Using HSE06@PBE in GPAW, I search for the number of layers at which the ionisation energy of GaSe (P-6m2) equals 5.653 eV, within 0.040 eV. The geometries were fixed in advance by a relaxation with PBE+D3(BJ), and these calculations used them as they were. I can only run the calculation at the following settings: 1, 2, 3 and 4 layers.

The first run, at 2 layers, gives 5.822 eV. The value so far is too high, but I do not yet know which way to go. A second run at 4 layers gives 5.535 eV. The runs at 2 layers and 4 layers bracket the target. A run at 3 layers, in between, gives 5.654 eV. The result is close enough to the target, so I end the search after three runs.